We want to find the strain along [100] under uniaxial stress at which SiGeO4 (Cmmm) has a volume per atom of 8.906 Å³, give or take 0.005 Å³. To find it, we run MACE-MPA-0 in MACE 0.3.16. We can only run the calculation at a fixed set of settings, namely 0, +0.5, +1 and +1.5 %.

At 0 %, the first calculation comes out at 8.871 Å³. The value so far is too low. We know that stretching a crystal usually gives it more volume, so the next setting should lie on the side that corrects this. That points to +1 %, which gives 8.938 Å³.

Using a straight line through the two latest runs, we'd expect the target at about +0.52 %. We run the nearest setting, +0.5 %, and get 8.904 Å³. This is close enough to the target of 8.906 Å³, and we can stop.